Ga3InSe2S2 (P3m1): adjusting biaxial strain in the (0001) plane to reach a set minimum direct gap

Task: find the biaxial strain in the (0001) plane at which the minimum direct gap of Ga3InSe2S2 (P3m1) reaches 1.012 eV, within 0.030 eV. Calculations with PBE+D3(BJ) in ABINIT answer this. Runs are possible only at -2.25, -1.5, -0.75 and 0 %.

Run one: -2.25 %, giving 1.419 eV. Already at an end of the range, the first run gave a value that is too high. That leaves settings on one side only. Next is -0.75 %, which gives 1.095 eV.

Going the same way, the search continues at 0 %. Result: 0.938 eV. With -0.75 % and 0 % adjacent and the target of 1.012 eV between their results, the search can go no further. Each misses the tolerance. The closer one is 0 %, giving 0.938 eV. A line through both results meets the target at about -0.35 %.